# Screening films with (110) faces that contain chlorine for a target electron affinity

The aim of this numerical experiment is to find, among 14 films with (110) faces that contain chlorine, one whose electron affinity is 5.723 eV within 0.100 eV. The electron affinity is calculated with PBE in VASP, one candidate at a time.

For each candidate, the band gap is already known from previous calculations, as the table shows.

\begin{tabular}{lrrr}
\hline
candidate & crystal structure & film & band gap (eV) \\
\hline
CsKSnCl6(110) & F-43m & 11.2 Å & 2.649 \\
Rb2BrCl(110) & P4/mmm & 5.8 Å & 3.881 \\
RbKCl2(110) & P4/mmm & 13.1 Å & 4.750 \\
BaSrCl4(110) & – & 10 Å, Sr at the surface & 4.563 \\
Cs2PbCl6(110) & Fm-3m & 7.7 Å & 1.590 \\
KNaCl2(110) & – & 8 Å, K at the surface & 4.348 \\
CsRbPtCl6(110) & F-43m & 3.7 Å & 2.285 \\
Rb2KCl3(110) & – & 8 Å, Rb at the surface & 4.116 \\
RbNaICl(110) & P4mm & 12.9 Å & 3.852 \\
CsCl(110) & rock salt & 7.5 Å & 3.848 \\
KCl(110) & – & 8 Å, K at the surface & 4.121 \\
BaSrCl2F2(110) & Imma & 6.5 Å & 5.013 \\
K2BrCl(110) & P4/mmm & 9.8 Å & 4.569 \\
BaCaCl4(110) & – & 10 Å, Ca at the surface & 4.382 \\
\hline
\end{tabular}

Among films with (110) faces that contain chlorine, a larger band gap has in earlier results mostly gone together with a smaller electron affinity. The search uses this to decide which candidate to try. For BaSrCl4(110), with which the search opens, the result is 1.829 eV. The result is below the target, so we continue with Cs2PbCl6(110), a candidate with a smaller band gap (1.590 eV), and obtain 5.702 eV. With this value inside the tolerance, the crystal sought has been found, and the search ends after two runs.